Among 13 crystals of space group P3m1, a crystal with a volume per atom of 12.45 Å³, within 0.70 Å³, is sought. Calculations with PBEsol in VASP are carried out for one candidate after another. Known values of the mean atomic mass for the candidates are given in the following table.

| candidate | mean atomic mass (u) |
|---|---|
| LuYO3 | 62.4 |
| ZrTa5CN5 | 89.8 |
| Cd2AsBr | 94.9 |
| Si3Sn5 | 84.7 |
| ZnCd3TeSe3 | 95.9 |
| TaMoCN | 75.7 |
| Ga2InSb2P | 88.1 |
| In3Ni2Cu3Pd4 | 89.8 |
| Ag2PbAsI | 125.0 |
| Cu2AsBr | 70.5 |
| VWN2 | 65.7 |
| HfNbN2 | 74.9 |
| ScInBN3 | 35.4 |

In the earlier results for crystals of space group P3m1, the volume per atom was mostly larger for crystals whose mean atomic mass is higher. This trend guided the order in which candidates were examined. The first candidate is Cd2AsBr, and its volume per atom comes out as 30.48 Å³. The last value lies above the target. Moving to a lower mean atomic mass, ScInBN3 (35.4 u) is calculated, and 9.71 Å³ is obtained. A crystal with a higher mean atomic mass is required, as the last value is too low. LuYO3, whose mean atomic mass is 62.4 u, yields 12.91 Å³. A value of 12.91 Å³ is obtained for LuYO3, which meets the target after three runs.